**Which of the films that contain gallium meets a target ionisation energy?**

Using CP2K at the PBE+D3 level, we calculate the ionisation energy of 12 films that contain gallium one at a time until a value of 6.139 eV, within 0.040 eV, is found. Structural relaxation was carried out beforehand at the PBE level. The table below gives the band gap of each candidate, taken from previous calculations.

| candidate | crystal structure | film | band gap (eV) |
|---|---|---|---|
| Ga2SbP(11-20) | P3m1 | 4.1 Å | 1.6 |
| Ga2In3P5(100) | I-4m2 | 8.2 Å | 1.3 |
| Al2GaSb3(11-20) | P3m1 | 8.8 Å | 0.8 |
| GaAl3N4(11-20) | P3m1 | 4.7 Å | 1.8 |
| Ga5SbAs2P2(11-20) | R3m | 8.1 Å | 1.0 |
| Ga2In2AsP3(11-20) | R3m | 10.2 Å | 1.0 |
| CaGa2P2(11-20) | P6_3/mmc | 3.9 Å | 0.7 |
| GaInSb2(11-20) | P3m1 | 6.8 Å | 0.6 |
| Al2Ga2InAs5(010) | Cm | 4.1 Å | 1.7 |
| Ga2O3(0001) | R-3c | 4.5 Å | 2.2 |
| GaInBi2(11-20) | P3m1 | 7.0 Å | 0.4 |
| GaInAsP(010) | Cm | 8.2 Å | 1.3 |

In the case of films that contain gallium, earlier work shows that a larger band gap is largely associated with a higher ionisation energy, and the search is steered accordingly.

We begin with Ga2In3P5(100), for which the ionisation energy is 5.268 eV.

With the value too low, a larger band gap is sought, and GaAl3N4(11-20) (1.8 eV) is selected. It returns 5.451 eV.

As this falls short of the target, a crystal with a larger band gap is chosen next: Ga2O3(0001), with 2.2 eV, which gives 6.165 eV.

The target is reproduced within the tolerance, and this crystal is accordingly selected.